## Searching crystals that contain arsenic for a given minimum direct gap

Which of the 15 crystals that contain arsenic has a minimum direct gap of 0.63 eV, give or take 0.04 eV? I checked one candidate at a time with PBE calculations in the unnamed code. Here is the volume per atom for each candidate, taken from earlier calculations:

| candidate | structure | volume per atom (Å³) |
|---|---|---|
| Ga6Sb2AsP3 | C2 | 24.135 |
| GaAlAs2 | Cm | 23.600 |
| Li6BiAs | P4/mmm | 16.669 |
| Rb2As3 | Fmmm | 37.225 |
| K2TiAs2 | Ibam | 32.136 |
| RbCa2AsSe | I-4m2 | 41.141 |
| Ga2AsP | Cm | 22.222 |
| Cs6InAs3 | P2_1/m | 42.762 |
| Ba2Cd2BiAsF2 | P4mm | 25.808 |
| GaInAsP | R3m | 25.088 |
| Al2AsP | P3m1 | 22.142 |
| K2PbAs2 | Ibam | 36.813 |
| AlGa2As2P | Pm | 22.661 |
| Al3Ga3As4P2 | Cm | 22.642 |
| Ga3AlAs4 | P-4m2 | 23.652 |

The guide here was a trend from earlier results for crystals that contain arsenic, in which a larger volume per atom mostly comes with a smaller minimum direct gap. First up was Ga6Sb2AsP3, with a result of 0.22 eV. The value was below the target. Going to a smaller volume per atom meant Li6BiAs, at 16.669 Å³, which gave 0.64 eV. That puts it within the tolerance, so I stopped the search with this crystal.